The aim is to find the thickness of a film with (0001) faces at which MgSiO3 (R-3) has an electron affinity of 0.823 eV, to within 0.010 eV. Calculations use PBEsol+D3 in GPAW 26.7.0. All structures had first been relaxed using r2SCAN. Calculations can be done at 4.6, 9.1, 13.7 and 18.3 Å only.

The first run, at 4.6 Å, gives 1.026 eV.
The search started at an end of the range. That result is too high. The remaining settings all lie on one side. We run 9.1 Å next and obtain 0.829 eV.
This value is within the tolerance of the target. The search took two runs in total.